# Which biaxial strain in its plane gives CdMoTeO6 (single layer) the wanted band gap

At which biaxial strain in its plane does CdMoTeO6 (single layer) have a band gap of 4.622 eV, within 0.007 eV? The calculations below, done with HSE06@PBE in GPAW 26.7.0, answer this. Structure relaxation was done earlier, with LDA. Settings other than 0, +0.5, +1 and +1.5 % cannot be run.

The first setting is +1 %. The result is 4.668 eV. This is above the target, and the direction is not yet known. A second run at +0.5 % gives 4.635 eV.

The value moved toward the target but did not reach it. At 0 %, further along, it is 4.602 eV. No setting reaches the target of 4.622 eV within the tolerance. The target lies between the results for 0 % and +0.5 %, which are neighbouring settings, but neither result is close enough. The closest is +0.5 %, at 4.635 eV. A straight line between the two results reaches 4.622 eV at about +0.30 %.